# Screening of films with (100) faces for a chosen ionisation energy

Here the question is which of 14 films with (100) faces reaches an ionisation energy of 7.954 eV within 0.200 eV, answered by calculating one candidate at a time with PBEsol in VASP.

From earlier calculations, the band gap is already known for every candidate. These values are collected below.

```
candidate      crystal structure             film  band gap (eV)
In5As4P(100)               I-4m2            6.4 Å            0.4
SiGe(100)                   Pmma  7.9 Å, H-capped            1.2
Ca4SbPO(100)                I4mm            4.5 Å            1.0
LiTaO3(100)                 Cmcm            6.6 Å            4.3
LaAgSO(100)               P4/nmm            4.0 Å            1.4
AlInAsP(100)              Pmn2_1            8.2 Å            1.3
Ga2InP3(100)                Imm2            7.9 Å            1.2
LiGaO2(100)               Pna2_1           13.5 Å            2.0
LiSbTe2(100)             P-42_1m           14.6 Å            0.5
LaCuSO(100)               P4/nmm            3.9 Å            1.3
Cd4HgTe5(100)                I-4            5.1 Å            1.6
TiO2(100)               P4_2/mnm            4.6 Å            3.3
CaPbH4(100)               Pmn2_1            9.0 Å            0.7
GeSn4Te5(100)                 I4           14.7 Å            0.4
```

The choice of candidates was guided by earlier results for films with (100) faces, in which those with a larger band gap mostly show a higher ionisation energy.

For LiGaO2(100), the first candidate, the result is 5.733 eV. Below target. Next is TiO2(100), chosen for its larger band gap (3.3 eV), with the result 8.005 eV. This crystal is therefore the one sought, and the search ends here.